Using VASP 6.6.1 with r2SCAN, the formation energy is calculated for one of 12 crystals of space group Cmmm after another, until one comes within 0.1000 eV/atom of -2.9061 eV/atom.

Here are the candidates together with their mean nearest-neighbour distance, as found in earlier calculations.

```
candidate	mean nearest-neighbour distance (Å)
NbAl6W	2.689
Hf4TiTaNb2Si8	2.625
Al3Cu5	2.503
NbAlO4	1.938
GeSnS4	2.433
V4CN3	2.031
HfTiN	2.132
TaSO	2.180
TiMo7	2.714
Ba4SnPbO8	2.238
Al2Co	2.469
Nb3VO8	2.000
```

In earlier results for crystals of space group Cmmm, the ones with a larger mean nearest-neighbour distance mostly had a higher formation energy as well. This serves as a guide for the search. Starting with Al3Cu5, the calculation gives -0.2219 eV/atom. That is above the target. Next comes Nb3VO8, with a smaller mean nearest-neighbour distance of 2.000 Å, and it gives -2.8611 eV/atom. The result falls within the tolerance, so this crystal is the answer and no more candidates need checking.